Among 10 crystals that contain silicon, I looked for one with a band gap of 1.647 eV, within 0.100 eV, calculating the band gap with PBEsol+U in Quantum ESPRESSO for one candidate at a time. The calculations used crystal structures that had previously been relaxed with r2SCAN. For all candidates the mean atomic mass was already available, as follows:

| candidate | structure | mean atomic mass (u) |
|---|---|---|
| ZrSiO4 | Pmn2_1 | 31 |
| LiGaSiSe4 | I-4 | 60 |
| GaCuSiSe4 | I-4 | 68 |
| GaAuSiSe4 | I-4 | 87 |
| GaAgSiSe4 | I-4 | 75 |
| Rb2SiF6 | Fm-3m | 35 |
| TiSiO4 | Pmn2_1 | 23 |
| TiSiGeO6 | P2 | 27 |
| Hg2SiH2O5 | Imm2 | 51 |
| SnSiO4 | Pmn2_1 | 35 |

For crystals that contain silicon, earlier results indicate that the band gap is mostly smaller where the mean atomic mass is higher. The choice of candidates followed this.

The search began with LiGaSiSe4, which gave 2.542 eV. As the value was too high, I moved to GaCuSiSe4, whose mean atomic mass of 68 u is higher. It gave 1.710 eV. This is the crystal sought. The search took two runs in total.